Selection from films with (11-20) faces by surface energy

To identify which of 11 films with (11-20) faces reaches a surface energy of 0.96 J/m² within 0.04 J/m², the surface energy is calculated candidate by candidate with SevenNet-0+D3(BJ) as implemented in SevenNet. Earlier calculations provide the mean nearest-neighbour distance for each candidate, as summarized below.

| candidate | crystal structure | film | mean nearest-neighbour distance (Å) |
|---|---|---|---|
| AlInCdO4(11-20) | R3m | 5.0 Å | 1.9562 |
| Ga5As3P2(11-20) | R3m | 7.9 Å | 2.3809 |
| Ga2CuAgO4(11-20) | P-6m2 | 4.5 Å | 1.8828 |
| Al5As2P3(11-20) | R3m | 7.9 Å | 2.3538 |
| ZnCdTeSe(11-20) | R3m | 8.8 Å | 2.5265 |
| La3YO6(11-20) | P3m1 | 3.8 Å | 2.2083 |
| NaRhO2(11-20) | R-3m | 6.2 Å | 2.0911 |
| KBrO3(11-20) | R3m | 5.9 Å | 1.8925 |
| Cs2O(11-20) | R-3m | 18.6 Å | 2.7444 |
| Al4GaSb2P3(11-20) | R3m | 6.1 Å | 2.4212 |
| AlGa3Sb2As2(11-20) | P3m1 | 8.4 Å | 2.5022 |

For films with (11-20) faces, it is known from earlier results that the surface energy is mostly lower where the mean nearest-neighbour distance is larger. This relation served as a guide in the search.

1. The first candidate is NaRhO2(11-20), for which a surface energy of 1.46 J/m² is obtained.
2. The result lies above the target. Accordingly, Al4GaSb2P3(11-20), whose mean nearest-neighbour distance of 2.4212 Å is larger, is calculated next and gives 0.77 J/m².
3. Linear estimation based on the previous two results points to a mean nearest-neighbour distance of about 2.3303 Å. Accordingly, Al5As2P3(11-20), with 2.3538 Å, is calculated next, giving 0.98 J/m².

This crystal meets the target within the tolerance and is thus the one being looked for.